This entry records a search among 15 films with (100) faces for one with an ionisation energy of 6.00 eV, to within 0.20 eV. Candidates are calculated one after another using r2SCAN+D3(BJ) in VASP. Structural relaxation was carried out separately, with PBEsol, before the present calculations. Earlier calculations provide the band gap for every candidate, as given in the following table.

| candidate | crystal structure | film | band gap (eV) |
|---|---|---|---|
| MgSiO3(100) | C2/m | 20.7 Å | 3.99 |
| AlGaO3(100) | – | 12 Å, Al at the surface | 3.86 |
| Ga3SbAs2(100) | I-4m2 | 8.2 Å | 0.92 |
| Al2GaSb2As(100) | Imm2 | 8.5 Å | 1.08 |
| NaN3(100) | C2/m | 17.7 Å | 4.50 |
| Al2InSbAs2(100) | Imm2 | 8.4 Å | 1.22 |
| SiO2(100) | P4_32_12 | 10.1 Å | 2.91 |
| Mg2Si2SO5(100) | – | 12 Å, S at the surface | 3.08 |
| In3SbP2(100) | Imm2 | 8.6 Å | 1.39 |
| Be2Cd3TeS4(100) | I-4m2 | 5.8 Å | 0.18 |
| Al2InAsP2(100) | Imm2 | 8.0 Å | 1.61 |
| LaZnSbO(100) | – | 8 Å, Sb at the surface | 0.77 |
| MgZnO2(100) | Pmn2_1 | 9.8 Å | 2.62 |
| AlGa2InO6(100) | – | 12 Å, In at the surface | 2.97 |
| La2Zn2BiSbO2(100) | – | 8 Å, Bi at the surface | 0.46 |

The choice is guided by a trend seen in earlier results for films with (100) faces: where the band gap is larger, the ionisation energy is mostly higher as well.

1. The search began with Be2Cd3TeS4(100). Its ionisation energy came out as 4.22 eV.
2. The value lies below the target. The next calculation was for Al2InAsP2(100), which has a larger band gap (1.61 eV), and the result was 5.70 eV.
3. The result falls short of the target. The next candidate is therefore MgZnO2(100), whose band gap is larger at 2.62 eV. Its result was 5.94 eV.

This identifies the crystal in question, and no further candidates were examined.